## Crystals that contain sodium screened for effective hole mass

The task is to identify which of 8 crystals that contain sodium has an effective hole mass within 0.040 mₑ of 1.474 mₑ, calculating the effective hole mass with rSCAN in GPAW 26.7.0 for one candidate at a time. All calculations used structures relaxed beforehand with PBEsol. The candidates and their band gaps, as obtained in earlier calculations, are as follows.

```
candidate,band gap (eV)
NaInSe2 (R-3m),1.48
Na2HCl (P4/mmm),3.96
NaYSe2 (R-3m),2.21
NaCl (rock salt),5.91
NaLiSi4N6 (Cm),5.21
NaScSe2 (R-3m),1.58
Na4H3Cl (Pm-3m),3.88
NaH (rock salt),4.32
```

Earlier results for crystals that contain sodium show that those with a larger band gap mostly have a larger effective hole mass. This guides the choice of candidates.

We start with NaYSe2: 0.463 mₑ. Below target, so the search moves to NaLiSi4N6, with a larger band gap (5.21 eV), and obtains 2.295 mₑ. A linear estimate from the last two results points to a band gap near 3.87 eV. The closest remaining candidate is Na4H3Cl, at 3.88 eV, with 1.471 mₑ. The search therefore ends: this is the crystal sought.